Using rev-vdW-DF2 in CP2K 2026.2, we look for the share of Pb replaced by Sn that brings the transverse speed of sound of LaPb3 (Cu3Au type) to 1.47 km/s, within 0.02 km/s. The answer has to come from a fixed set of settings, because runs are possible only at 0, 33.3, 66.7 and 100 %.

A first calculation at 100 % gives 1.81 km/s. Our first choice is the setting at one end of the range, and the result is too high. Only one side is left to search. We continue with 66.7 %, which gives 1.62 km/s. The last two runs, joined by a straight line, put the target at about 40 %. We take 33.3 % as the nearest setting and find 1.47 km/s. We are now within the tolerance, so no further run is needed. The search takes three runs in total.